This search covers 12 crystals that contain nitrogen. It looks for a density of 15.54 g/cm³, within 0.40 g/cm³. Each run is a PBEsol calculation in Quantum ESPRESSO 7.5 for a single candidate. The mean atomic mass is available for all candidates. The table shows it.

| candidate | mean atomic mass (u) |
|---|---|
| In3BP2N2 (P-4m2) | 56 |
| VW2CN2 (P3m1) | 76 |
| AlCuBrN (I2_12_12_1) | 46 |
| Al2GaN3 (Imm2) | 28 |
| Al2AsN (Cm) | 36 |
| Ti8C3N (C222) | 36 |
| GaInP2N4O2 (P1) | 33 |
| HfNbN2 (Imma) | 75 |
| Hf4GaN3 (P6_3/mmc) | 103 |
| TiMoN (I4_1md) | 53 |
| TaNb3P2N2 (Pm) | 69 |
| WN (P-62m) | 99 |

Earlier results cover crystals that contain nitrogen. Within this group, the density is mostly higher when the mean atomic mass is higher. This trend guides the next choice. The search starts with HfNbN2. The calculated density is 11.37 g/cm³. The value lies below the target. So the next candidate should have a higher mean atomic mass. WN is chosen, at 99 u. Its result is 15.29 g/cm³. The calculation for WN gives 15.29 g/cm³. The target is met after two runs.